The task is to find the strain along [010] under uniaxial stress at which NiRuSiGe (P2_1) has a transverse strain of 0.368 %, within 0.040 %, using PBEsol calculations in GPAW 26.7.0. Here the choice is restricted: a run can be set up at -1, -0.5, +0.5 and +1 %, but nowhere else.

A first calculation is made at +1 %. It returns -0.356 %. It is well established that a crystal that is stretched in one direction usually shrinks across it. Given that the current value is too low, +0.5 % is the natural next choice, and it yields -0.180 %. Drawing a straight line through the last two results points to roughly -1.06 %. The closest setting on offer, -1 %, yields 0.374 %. Close enough: the search is complete.